**The density of Zn3Cd3SeS5 (Pmm2) versus the pressure, and where it meets the target**

Here the goal is a density of 5.99 g/cm³ for Zn3Cd3SeS5 (Pmm2), within 0.03 g/cm³, and the setting to vary is pressure. All runs use PET-MAD-S 1.6 in UPET. As for the grid, it covers 0, 4, 8 and 12 GPa and nothing in between, since no other settings could be run.

At 0 GPa, the first calculation comes out at 5.72 g/cm³. So far the result is too low, and pressure raises the density. That points to 4 GPa, and running it gave 5.97 g/cm³. That is within tolerance of the target, so the search stops here.